Solution: the strain along [0001] under uniaxial stress needed for a given minimum direct gap of ScAlN2 (P3m1)

Problem: find the strain along [0001] under uniaxial stress for which the minimum direct gap of ScAlN2 (P3m1) is 3.612 eV, within 0.008 eV. Method: calculations with r2SCAN, carried out in the unnamed plane-wave code. The available settings are -0.75, 0, +0.75 and +1.5 %, and no other values can be run.

The first run, at +1.5 %, gives 3.501 eV. Next comes 0 %, which gives 3.610 eV. It is chosen because the first run, made at the extreme setting, gave a value that was too low, so only settings on the opposite side are left to try. That result is close enough to 3.612 eV, and the search stops after two runs.